**Finding a target minimum direct gap among crystals that contain carbon**

Which of 16 crystals that contain carbon has a minimum direct gap of 1.740 eV, within 0.200 eV? The minimum direct gap is calculated for one candidate at a time with HSEsol in VASP. r2SCAN was used for the preceding structure relaxation. The mean atomic mass of each candidate is already known and listed below.

```
candidate	structure	mean atomic mass (u)
MgCN2	R-3m	16.08
SrLi4CS	P-6m2	22.78
MgSc2C2	P-6m2	27.65
CaCN2	R-3m	20.03
GeC	P6_3mc	42.32
ScAl3C3	P6_3/mmc	23.13
NaCNO	R3m	16.25
HfSi2C3	Cmc2_1	45.12
TiSiC2	P3m1	24.99
GeC3O8	C2	19.72
Al3Ga5C6	Pm	35.83
ZrSi2C3	P3m1	30.57
CN	Pnnm	13.01
GeC	zinc blende	42.32
MgB2C2	Pnnm	13.99
Si6Ge5C	Cm	45.31
```

The choice is guided by earlier results for crystals that contain carbon. In these, a higher mean atomic mass mostly comes with a smaller minimum direct gap.

Starting with NaCNO gives 6.074 eV.

The result is above the target. The next candidate should have a higher mean atomic mass. Al3Ga5C6, at 35.83 u, gives 1.889 eV.

That is close enough to 1.740 eV. This crystal is the one looked for.